Among 10 crystals of space group R3 that contain germanium, which reaches an elastic constant C12 of 50.4 GPa to within 3.0 GPa? Calculations with UPET 0.3.1 at the PET-OMat-S level, one crystal at a time, decide it. The table lists the formation energy of each candidate, taken from earlier calculations.

```
candidate   formation energy (eV/atom)
Fe4Si3Ge                       -0.3841
Co3PdSi3Ge                     -0.4102
Si11Ge                          0.0121
Ge7C5                           0.5392
Mn4SiGe3                       -0.2070
Ni3PtGe4                       -0.1717
Co3PtSi3Ge                     -0.4279
IrRu3Ge4                       -0.2432
Co3NiSi3Ge                     -0.4590
Ru4Ge3Sn                       -0.1590
```

Earlier results show that, for crystals of space group R3 that contain germanium, the elastic constant C12 is mostly lower when the formation energy is higher. This guides which candidate comes next.

The search begins with Co3PdSi3Ge, at 132.7 GPa. Too high. Next is Si11Ge, with the higher formation energy of 0.0121 eV/atom, giving 50.1 GPa. The result is within tolerance, so this is the crystal sought, and the search ends after two runs.